Search for a target formation energy among crystals that contain lithium

This section searches 12 crystals that contain lithium for a crystal with a formation energy of −1.5381 eV/atom, allowing a deviation of 0.0800 eV/atom. Calculations with PBE in VASP are carried out for one candidate after another.

From earlier calculations, the mean nearest-neighbour distance is known for every candidate. The values are shown below.

```
candidate,structure,mean nearest-neighbour distance (Å)
Li2FeCo3O8,R3m,1.8738
LiOsPb2O6,Fm-3m,2.1048
Li3Bi2PS6,P-3m1,2.6728
Li6LaYP4,P2/m,2.5782
Sr2LiCBr,P4/mmm,2.6274
Li2AlGaO4,C222_1,1.8337
Li4InAuPb2,R-3m,2.8476
LiRu2W,Heusler,2.6150
Cs2LiLaI6,Fm-3m,3.2927
NaLiTaNbO6,R3,1.9833
Li2VSbO6,P4/m,1.9825
Li5AuCl6,R3,2.3950
```

The choice is guided by earlier results for crystals that contain lithium, in which a larger mean nearest-neighbour distance was mostly accompanied by a higher formation energy.

The first calculation is made for NaLiTaNbO6 and yields −2.6208 eV/atom. Since the result is below the target, a crystal with a larger mean nearest-neighbour distance is chosen next. This is Li6LaYP4, whose mean nearest-neighbour distance is 2.5782 Å, and its result is −1.0298 eV/atom. The last two results, joined by a straight line, indicate a mean nearest-neighbour distance of about 2.3881 Å. The next candidate is therefore Li5AuCl6, whose mean nearest-neighbour distance of 2.3950 Å is closest, and the calculation gives −1.5339 eV/atom. This crystal meets the target of −1.5381 eV/atom within the tolerance, and the search ends after three runs.